Exercise: screening crystals that contain tantalum for a target minimum direct gap

Our target is a minimum direct gap of 3.626 eV, with a tolerance of 0.070 eV. The candidates are 10 crystals that contain tantalum. We compute their minimum direct gaps one by one with RPBE in Quantum ESPRESSO 7.5. The geometries used here come from an earlier relaxation with PBE. We already have the mean atomic mass for each crystal. It is shown in the table.

```
candidate,mean atomic mass (u)
ScTaPb2O6 (Fm-3m),73.6
LaTaO4 (Cmc2_1),64.0
Li2TaNbO6 (R3),38.4
YTaO4 (I-4m2),55.6
TaAsO4 (Cmmm),53.3
NaLiTa2O6 (R3),48.8
TaPb2BiO6 (R-3),90.0
Li5TaO5 (C2/m),26.9
LaTaO4 (I-4m2),64.0
TaAlO4 (P2/c),45.3
```

We can use a trend found in earlier results for crystals that contain tantalum. In these crystals, the minimum direct gap is mostly smaller where the mean atomic mass is higher. That guides our choice.

The search begins with TaAsO4, which gives 1.338 eV.

This is too low. So we choose a crystal with a lower mean atomic mass: Li5TaO5, with 26.9 u. It gives 3.952 eV.

The last result lies above the target. We pick Li2TaNbO6, since its mean atomic mass of 38.4 u is higher. Its result is 3.605 eV.

This is within the tolerance. So this crystal is the one we were looking for.